**Selecting from crystals of space group C222 by transverse speed of sound**

Among 9 crystals of space group C222, we look for a transverse speed of sound of 4.744 km/s, allowing 0.040 km/s. Candidates are calculated one after another with PET-OMat-S in UPET 0.3.1.

The mean atomic mass is already known for each candidate and is listed below.

```
candidate	mean atomic mass (u)
Hf8C5N	107.28
Hf3NbSi8	71.09
Hf3TaSi8	78.42
ZrTiNb2Si8	45.80
Zr2NbGe6	79.01
NiCu2Ir2Ru3	109.18
Hf3VSi8	67.59
Ga8AuSb	87.65
HfTa2Si6	78.77
```

In earlier results for crystals of space group C222, candidates with a higher mean atomic mass were mostly those with a lower transverse speed of sound. This informs which one we try next.

Hf3TaSi8 comes first, and its transverse speed of sound is 3.479 km/s. Since the value falls short, we try ZrTiNb2Si8, whose mean atomic mass is lower at 45.80 u. It gives 4.765 km/s. This is the crystal we were after, which completes the search.